Which of 9 crystals that contain chlorine has a band gap of 5.22 eV, within 0.20 eV? To find out, the band gap was calculated for one candidate after another with MS2 in GPAW. Prior to the calculations reported here, each structure was relaxed with PBEsol.

The table below gives the mean atomic mass of every candidate, which was known beforehand.

```
candidate,structure,mean atomic mass (u)
CsLi2Cl3,Cmcm,42
Cs6ZnCoCl10,I-42m,71
Au2BrCl,Amm2,127
CaCl2,Pnnm,37
KCl,rock salt,37
Ag2ClF,P4/mmm,68
Rb2ClF,P4/mmm,56
NaInCl4,R-3m,47
CaBrCl,P2/m,52
```

The choice of candidates was guided by earlier results for crystals that contain chlorine, in which a higher mean atomic mass is mostly accompanied by a smaller band gap.

The first candidate is CaBrCl, and its band gap comes out as 5.46 eV. As this is too high, a crystal with a higher mean atomic mass was needed, and Rb2ClF, at 56 u, gives 5.35 eV. This is close enough to 5.22 eV to meet the tolerance, so this crystal is the one that was wanted.